## Finding the right biaxial strain in the (0001) plane for the volume per atom of HfN (NiAs type)

The goal is to find the biaxial strain in the (0001) plane at which the volume per atom of HfN (NiAs type) comes to 10.933 Å³, give or take 0.030 Å³. The tool for this is PET-MAD-S 1.6, run in UPET 0.3.1. The calculations could be run only at -3, -2, -1 and 0 %.

We start at -1 %. The result is 11.310 Å³. The value stands too high at this point. Because stretching a crystal usually gives it more volume, the right move is clear. The search goes to -2 %. There it finds 11.128 Å³. A linear estimate from the last two runs puts the target near -3.1 %. We run at -3 %, the nearest setting. The result is 10.945 Å³. That is within the tolerance, so the search ends here.

For reference, the following table collects each run from the text in its original order.

```
strain (%)  volume per atom (Å³)
-1                        11.310
-2                        11.128
-3                        10.945
```